Finding a crystal with the wanted band gap among crystals of space group Cm

We look for a crystal with a band gap of 6.114 eV, give or take 0.200 eV, among 13 crystals of space group Cm. The band gap is computed for one candidate after another, with PBE0 in VASP 6.6.1. Before these calculations, all structures were relaxed with PBEsol. The mean atomic mass of each candidate is known beforehand and is shown below.

| candidate | mean atomic mass (u) |
|---|---|
| Zn3Hg3Te4Se2 | 122.19 |
| HfSiN2O | 50.12 |
| MgZn3Cd2O6 | 45.10 |
| Ga6SbAsP4 | 61.58 |
| TaNb3Bi2As2 | 128.43 |
| YSc3AlN5 | 32.08 |
| In7As3P4 | 82.31 |
| Sc2AlInO6 | 32.77 |
| Ga3In3Sb2As4 | 91.40 |
| Si5Sn3 | 62.07 |
| Li4VInO6 | 24.13 |
| Pb2TeSe | 155.24 |
| AlGaB2N4 | 21.79 |

Past results for crystals of space group Cm point the way: a higher mean atomic mass has mostly come with a smaller band gap, and the choice follows from that. The first candidate is TaNb3Bi2As2, and its band gap comes out as 0.000 eV. That is too low, so a crystal with a lower mean atomic mass is next: AlGaB2N4, whose mean atomic mass is 21.79 u. It gives 6.104 eV. That fits the target of 6.114 eV, so this crystal is the answer.